Using PBE in the unnamed plane-wave code, we search for the pressure at which the volume per atom of Si2GeSn (P3m1) equals 23.5 Å³ within 0.1 Å³. Keep in mind that runs exist for 0, 1, 2 and 4 GPa only.

The first run, at 0 GPa, gives 24.9 Å³.

So far the value is too high. Since pressure lowers the volume per atom, the next run uses 1 GPa, which gives 24.5 Å³.

Drawing a straight line through the last two results, we expect the target at about 3.5 GPa. We run at the closest available setting, 4 GPa, and get 23.5 Å³.

This is within the tolerance, so the search ends here.

Here are all of these runs together, in the order we carried them out.

```
pressure (GPa)  volume per atom (Å³)
0                               24.9
1                               24.5
4                               23.5
```